The aim is a lattice parameter a of 9.21 Å for Si2N2O (Cmc2_1), within 0.03 Å, and the setting to vary is the share of Si replaced by Bi. Each run is a PBE calculation in GPAW. I can only run the calculation at 0, 8.33, 12.5 and 25 %, so I will restrict the search to these settings.

To start, I take 25 % and get 9.57 Å. My first run used a setting at one end of the range, and the value came out too high. That leaves settings on one side only, so I try 8.33 % next, which gives 9.21 Å. That meets the target 9.21 Å within the tolerance, and I stop.